Calculations with MACE at the MACE-MPA-0 level were used to find the share of Hg replaced by Ag for which the longitudinal speed of sound of ScZrHg6 (P-6m2) lies within 0.050 km/s of 3.819 km/s. I could run the calculations only at the following settings: 16.7, 50, 83.3 and 100 %.

My first calculation was made at 83.3 % and gave 3.539 km/s. As the result was below the target and its direction of change was not yet known, I tried 16.7 % next and obtained 2.883 km/s. Reversing direction, I calculated at 100 % and obtained 3.834 km/s. Since this value lies within the tolerance, no further runs were needed, and the search took three runs in total. Interpolating between the runs, exactly 3.819 km/s would be reached at about 99.2 %.